This workflow searches for the pressure that brings the minimum optical phonon frequency of SrCaO2 (R-3m) to 149.08 cm⁻¹ (tolerance 0.80 cm⁻¹). Each run is a PBE calculation in SIESTA 5.4.2. Calculations can be carried out only at 0, 2, 4 and 6 GPa, so any answer is restricted to these settings.

A first calculation at 0 GPa returns 138.21 cm⁻¹. With the first run at the limit of the range giving too low a value, the remaining settings all lie on one side of it. Of these, 2 GPa is taken next. The result is 143.68 cm⁻¹. A straight line through the last two runs reaches the target at about 4.0 GPa. The nearest available setting is 4 GPa, which gives 149.01 cm⁻¹. This lies within the tolerance, so the search ends.